This example shows how to search for the pressure that brings the lattice parameter a of Mo4Te5Se3 (Pm) to 6.119 Å, within 0.006 Å. Each run is an r2SCAN+D3(BJ) calculation in VASP 6.6.1. You cannot pick any setting you like, though. A run can be carried out at 0, 2, 4 and 8 GPa only.

A first run at 0 GPa returns 6.162 Å. At the moment the value is too high. It helps to recall that pressure usually shortens the lattice parameters. Following this, we choose 4 GPa, and the result is 6.100 Å. Fitting a straight line to the last two runs puts the target at about 2.8 GPa. Running at the nearest available setting, 2 GPa, we obtain 6.130 Å. Neither 2 GPa nor 4 GPa gives a result within the tolerance, even though the target of 6.119 Å lies between them and they are adjacent settings. The closest result is 6.130 Å, from 2 GPa. If we join the two results with a straight line, the target is reached at about 2.7 GPa.